We want the biaxial strain in the (001) plane at which Pb4Te2SeS (Pmm2) has a minimum direct gap of 0.417 eV, to within 0.009 eV. To find it we run PBE in the unnamed plane-wave code at several settings. Only -1.6, -0.8, 0, +0.8 and +1.6 % are available as settings for a run.

Starting point: -1.6 %, which gives 0.346 eV. With the first run at an end of the range and its value too low, there is just one side left to search. Next in line is -0.8 %, giving 0.423 eV.

This is within the tolerance, and the search is complete after two runs. For exactly 0.417 eV, interpolation between the runs gives about -0.862 %.